Calculations with HSE06@PBE in GPAW are used to find a suitable biaxial strain in the (010) plane for Cs2HgCl4 (P2_1). The target is a band gap of 4.366 eV. The tolerance is 0.007 eV. Structure relaxation was done in a separate step with PBEsol. Calculations are restricted to the settings -1.6, -0.8, 0, +0.8 and +1.6 %.

The starting setting is 0 %. The calculated value there is 4.347 eV. This value is too low. A single run does not show which direction raises it. A second run is therefore made at −0.8 %. It gives 4.380 eV. For −0.8 % and 0 %, the two results lie on opposite sides of 4.366 eV. These settings are neighbours, so no setting in between can be tried. Neither result is within the tolerance. The closer one is 4.380 eV, from −0.8 %. Linear interpolation gives an estimate of about −0.46 %.